Tuning the band gap of ZrSO (P4/nmm) through the strain along [110] under uniaxial stress

At which strain along [110] under uniaxial stress does ZrSO (P4/nmm) reach a band gap of 0.49 eV, within 0.01 eV? This is answered with LDA calculations in Elk. The geometries used here come from an earlier relaxation with PBEsol. Only the settings -3, -2, -1 and 0 % are available for calculation.

A first calculation at 0 % gives 0.60 eV.
A value that is too high at the end of the range leaves only one direction open. This was the case for the first run. The next run used −2 %. The calculation gave 0.52 eV.
The last two runs, joined by a straight line, point to about −2.8 %. The closest available setting, −3 %, gives 0.49 eV.
The target is met within the tolerance. The search ends with this run.